## Which of the films that contain oxygen has the wanted minimum direct gap

Which of 10 films that contain oxygen has a minimum direct gap of 3.63 eV, to within 0.08 eV? The minimum direct gap is calculated with PBE in VASP, one candidate at a time.

From earlier calculations, the candidates have the following values of mean nearest-neighbour distance.

```
candidate       crystal structure    film  mean nearest-neighbour distance (Å)
Tl6TeO6(0001)                 R-3   7.5 Å                                2.174
LuYO3(11-20)                P-3m1   7.2 Å                                2.140
KIO4(001)                  I4_1/a   9.7 Å                                1.978
TaNO(001)                  P2_1/c  10.3 Å                                1.977
Sc2TiSiO7(010)                 Cm   4.4 Å                                1.783
MgTiO3(100)                  C2/m   6.3 Å                                1.876
SiO2(0001)                 P3_221  11.0 Å                                1.603
LaTi2TaO8(100)              I-4m2   7.1 Å                                1.877
LaScO3(001)                  Pnma  11.4 Å                                2.137
KCaCO3F(11-20)              P-6m2  10.3 Å                                1.788
```

In earlier results for films that contain oxygen, the minimum direct gap was mostly smaller where the mean nearest-neighbour distance was larger. This rule, limited to films that contain oxygen, informs the selection. The search starts with TaNO(001), whose minimum direct gap comes out at 1.87 eV. The result falls short. Choosing a smaller mean nearest-neighbour distance leads to SiO2(0001) (1.603 Å), which gives 3.68 eV. That result meets the target of 3.63 eV, and the search stops after two runs.